Using FLEUR MaX-R8.1 with LDA (VWN), we determined which pressure brings the band gap of RbGeI3 (cubic perovskite) to 0.42 eV, allowing a deviation of 0.02 eV. Prior to these calculations, the geometries were optimised with PBE. Runs are available at 0, 0.5, 1, 1.5 and 2 GPa and at no other settings.

The first run, at 0 GPa, gives 0.59 eV. Since the first run was made at an extreme setting and the value obtained was too high, the remaining settings all lie on one side. Of these, 1 GPa is the next, and it gives 0.41 eV. With the target of 0.42 eV now matched within the tolerance, the search ends after two runs.